A crystal with a band gap of 1.64 eV, to within 0.09 eV, is to be found among 12 crystals that contain indium. Each candidate is calculated in turn with HSE06 in the unnamed plane-wave code. Values of the mean nearest-neighbour distance from earlier calculations are given below for all candidates.

```
candidate,mean nearest-neighbour distance (Å)
ZnInPTe (R3m),2.48
InAu4Pd7 (P-43m),2.67
Al3InSe4 (Pm-3m),2.78
Ga3In2P5 (R3m),2.41
ScInN2 (P-4m2),2.11
MgInAgSe3 (Cm),2.58
Al2InSb2P (P3m1),2.60
Sc2InN3 (C2/c),2.23
InAu4Sn2Sb (I4/mmm),2.84
InAg2Au (P4/mmm),2.92
Zr3In (I4/mmm),3.08
GaInCdTe4 (I-4),2.70
```

A trend known from earlier results for crystals that contain indium was used: a larger mean nearest-neighbour distance mostly goes with a smaller band gap.

1. ZnInPTe is calculated first. A band gap of 1.24 eV is obtained.
2. A crystal with a smaller mean nearest-neighbour distance is required, as the last value is too low. Ga3In2P5, whose mean nearest-neighbour distance is 2.41 Å, yields 1.64 eV.

The target 1.64 eV is thereby met, so this crystal was taken as the one looked for.